Runs at different values of the biaxial strain in the (010) plane were performed with PBE in VASP 6.6.1 in order to bring the strain normal to the plane of Ni3Pd2PtSi3 (Amm2) to -0.98 %, within 0.20 %. Runs are possible at -1.6, -0.8, +0.8 and +1.6 % only, and no other settings were considered.

At -0.8 %, a value of 1.01 % is obtained. Because a crystal that is stretched in a plane usually gets thinner across it, and the current value is too high, the search was moved to +0.8 %. There, -0.97 % was obtained. Since the deviation from -0.98 % is within the tolerance, this setting was accepted and the search was terminated after two runs.